Out of 11 crystals of space group I-4m2, we want the one with a Debye temperature of 232.78 K, within 10.00 K. Candidates are calculated in turn with PET-OMat-S, using UPET 0.3.1. This table gives the known mean atomic mass for every candidate.

| candidate | mean atomic mass (u) |
|---|---|
| Ga3As2P | 65 |
| AlIn2As3 | 80 |
| LaMnCoGe2 | 80 |
| AlB2Sb3 | 69 |
| CaCoNiSn2 | 79 |
| Si7Ge3 | 41 |
| MgCdNi4O8 | 36 |
| Sc5Al2InN8 | 32 |
| B3PN2 | 15 |
| Al3As2P | 44 |
| Zn2HgSe2S | 87 |

We can use what is known for crystals of space group I-4m2. In earlier results, those with a higher mean atomic mass mostly had a lower Debye temperature, so that is how we pick.

Starting with LaMnCoGe2, we get 329.60 K. That is too high, so the next pick has a higher mean atomic mass: Zn2HgSe2S, at 87 u. It gives 230.54 K. So this crystal is the one we were looking for.